At what share of Si replaced by Sn does the lattice parameter a of SiSeS (single layer) come to 3.4960 Å, within 0.0200 Å? Calculations with PBE in the unnamed code answer this. Values exist only at 0, 25, 50, 75 and 100 %, with no intermediate settings.

The first run, at 50 %, gives 3.6137 Å.
As the value is too high and the trend unknown, a second run at 100 % yields 3.7854 Å.
A linear estimate places the target at about 16 %. The run at the nearest setting, 25 %, yields 3.5099 Å.
The target of 3.4960 Å is thus met within the tolerance.